Which of 11 crystals that contain cadmium has a minimum optical phonon frequency of 15.0 cm⁻¹, within 3.0 cm⁻¹? Candidates are calculated one at a time with rev-vdW-DF2 in VASP 6.6.1.

We list the bulk modulus of the candidates in the table below. The values are taken from earlier calculations.

| candidate | structure | bulk modulus (GPa) |
|---|---|---|
| Al2CdSnO6 | P-3m1 | 92 |
| Cd3H4O5 | P-3m1 | 52 |
| CdPb2I6 | P3m1 | 15 |
| Mg2CdSnO4 | Pm | 100 |
| CdPbCl4 | P2/m | 20 |
| CdFeO2 | P4/mmm | 128 |
| CdPbBr4 | P2/m | 17 |
| CdPb2Br6 | P3m1 | 17 |
| CdGeSe | P3m1 | 36 |
| MgCdO2 | P4/nmm | 141 |
| CdPb2Cl6 | P3m1 | 19 |

Earlier results are available for crystals that contain cadmium. They show that the minimum optical phonon frequency mostly rises with the bulk modulus, so a higher bulk modulus points to a higher minimum optical phonon frequency. This guides the selection.

The search starts with Cd3H4O5, which gives 27.4 cm⁻¹. This result is too high, so the next candidate should have a lower bulk modulus. It is CdGeSe, with a bulk modulus of 36 GPa, and gives 87.2 cm⁻¹. Against expectation, the result for CdGeSe is further from the target. The bulk modulus gives only a rough guide. Since the value is too high, CdPb2I6 is taken next for its lower bulk modulus of 15 GPa. The result is 15.0 cm⁻¹. This crystal is the one that was sought. Its value matches the target of 15.0 cm⁻¹ within the tolerance.